Among 11 crystals that contain tin, one with a mean nearest-neighbour distance of 2.79 Å (within 0.03 Å) is sought. Candidates are calculated one after the other with PBEsol in VASP.

Values of mean atomic mass are known in advance for all candidates and are shown below.

| candidate | mean atomic mass (u) |
|---|---|
| SiGe2SnO8 (P-1) | 35.0 |
| Ag2SnBr6 (Fm-3m) | 90.4 |
| BaGe2SnO7 (Imma) | 46.7 |
| KSnBi (P6_3mc) | 122.3 |
| HfSnN2 (Ima2) | 81.3 |
| CdCu2SnTeS3 (Cm) | 72.7 |
| Hf2SnPb3O9 (Cm) | 82.8 |
| Sn2CO (R-3m) | 66.4 |
| Ge4SnTe4S (R3m) | 95.2 |
| SnO2 (C222_1) | 50.2 |
| Si4GeSnC4 (Imm2) | 35.2 |

The choice was guided by a trend seen in earlier results for crystals that contain tin: a higher mean atomic mass mostly comes with a larger mean nearest-neighbour distance.

The first candidate is CdCu2SnTeS3, for which a mean nearest-neighbour distance of 2.37 Å is obtained. This is too low, so a crystal with a higher mean atomic mass is taken next: Ge4SnTe4S, with a mean atomic mass of 95.2 u. It gives 2.81 Å. This is therefore the crystal that was being looked for, with the target of 2.79 Å met within tolerance.